**Picking one of the crystals of space group P6_3/mmc that contain oxygen by its effective electron mass**

The search covers 13 crystals of space group P6_3/mmc that contain oxygen, looking for an effective electron mass of 0.185 mₑ within 0.030 mₑ. I calculated the effective electron mass for one candidate at a time, with PBEsol in VASP. Previous calculations provide the minimum direct gap of all candidates, as follows:

```
candidate   minimum direct gap (eV)
SnO2                            1.6
LiNbO2                          1.7
SrHfO3                          3.7
Zn4AlInO7                       1.2
ScZn2InO5                       1.6
SrTiO3                          1.8
LaCuO2                          2.4
Zn2Al2O5                        2.0
TiO2                            3.3
SiO2                            5.5
Zn4Ga2O7                        0.9
Ba3Nb2SnO9                      1.9
SrZrO3                          3.3
```

A helpful pattern from earlier work on crystals of space group P6_3/mmc that contain oxygen is that those with a larger minimum direct gap mostly have a larger effective electron mass. We can use that to decide which candidate to try.

Starting with ScZn2InO5, the calculated effective electron mass is 0.238 mₑ. Too high, so the next choice is a crystal whose minimum direct gap is smaller. That is Zn4AlInO7, at 1.2 eV, and it comes out at 0.219 mₑ. This is more than the target, which points toward a smaller minimum direct gap. Zn4Ga2O7, with 0.9 eV, gives 0.173 mₑ. This is close enough to the target of 0.185 mₑ, so the search ends here, after three runs.